I look among 13 sheets that contain indium for one with a band gap of 0.6 eV, within 0.1 eV. Each candidate is calculated separately with PBEsol in GPAW.

Earlier calculations give the mean nearest-neighbour distance for each candidate, as listed here.

```
candidate	mean nearest-neighbour distance (Å)
In2Te3	2.9045
Sc2In2Te5Se	2.8052
ScInSb2Se6	2.6941
In2TeSeS	2.6968
In2SbCl	2.8283
ScInSb4Se8Br2	2.6638
InBiTe2S	2.8539
Ga5In3Se8	2.4901
In2Se5	2.5765
Al3GaIn2Te3Se3	2.5237
In2SbI	2.9528
GaIn2Sb3S9	2.5668
In2SbBr	2.9139
```

In earlier results for sheets that contain indium, the mean nearest-neighbour distance and the band gap mostly move in opposite directions: a larger mean nearest-neighbour distance usually means a smaller band gap. I let this guide the search.

1. My first calculation is for In2Te3, which gives 0.0 eV.
2. This is too low, so I take a crystal with a smaller mean nearest-neighbour distance next: Sc2In2Te5Se, whose mean nearest-neighbour distance is 2.8052 Å. It gives 0.2 eV.
3. I draw a straight line through the last two points and read off a mean nearest-neighbour distance of about 2.6066 Å. Among those left, In2Se5 (2.5765 Å) is nearest, and I get 1.2 eV.
4. From a linear estimate through the last two results, I expect the target near a mean nearest-neighbour distance of 2.7137 Å. The closest remaining candidate is In2TeSeS, at 2.6968 Å. It yields 0.0 eV.
5. A straight line through the last two results puts the target at a mean nearest-neighbour distance of about 2.6366 Å. Of the candidates left, ScInSb4Se8Br2 comes nearest (2.6638 Å), and it gives 1.2 eV.
6. The last two results, joined by a straight line, point to a mean nearest-neighbour distance of about 2.6803 Å. I pick ScInSb2Se6, the nearest remaining candidate with 2.6941 Å, which gives 0.6 eV.

The result for ScInSb2Se6 is 0.6 eV, which meets the target. I stop here after six runs.